We look for the biaxial strain in the (001) plane that gives Al4Bi2O9 (Pbam) a band gap of 2.77 eV, to within 0.01 eV, using PBEsol in GPAW. The setup allows runs at -2, -1, 0, +1 and +2 % and at no other settings.

First run at +1 %: 2.72 eV. The result lies below the target. To find out which way to go, we run at +2 % and get 2.77 eV. This meets the target of 2.77 eV, so no further runs are needed.